# Crystals that contain aluminium: screening for a given minimum direct gap

This page records a search among 10 crystals that contain aluminium for a minimum direct gap of 1.3 eV (tolerance 0.1 eV). Calculations were done one by one with LDA in VASP. This table gives the mean atomic mass of each candidate, known before the search.

```
candidate    structure  mean atomic mass (u)
YAlO3             P3m1                  32.8
AlInCu2O4         C2/m                  41.6
Al3BN4            P3m1                  18.5
Lu2AlGaO6         C2/m                  54.3
Al2GaInP4         P3m1                  45.3
Al3AsP2          I-4m2                  36.3
AlN        zinc blende                  20.5
InAlN2              Cm                  42.5
AlH3              R-3c                   7.5
Al3InSb4         P-4m2                  85.4
```

For crystals that contain aluminium, earlier results point to a pattern: a higher mean atomic mass usually comes with a smaller minimum direct gap. That is what I went by here.

For Al3AsP2, the first one I calculated, the minimum direct gap is 1.7 eV. That is too high, so next is a crystal with a higher mean atomic mass: InAlN2, with 42.5 u. It gives 1.3 eV. That matches the target of 1.3 eV within the tolerance, so this crystal is the one, found after two runs.